Biaxial strain in the (010) plane needed to reach a target volume per atom in RbNa5S6 (Amm2)

The task is to find the biaxial strain in the (010) plane at which RbNa5S6 (Amm2) has a volume per atom of 24.4 Å³, to within 0.1 Å³. The calculations use PET-OMat-S+D3(BJ) in UPET. For this question, results exist at -1.5, 0, +1.5 and +3 % only.

The first run, at 0 %, gives 23.6 Å³. Because stretching a crystal usually gives it more volume, a result that is too low tells us which side to search on. The next run uses +3 % and gives 24.4 Å³. That result is close enough to the target of 24.4 Å³, and no further runs are needed.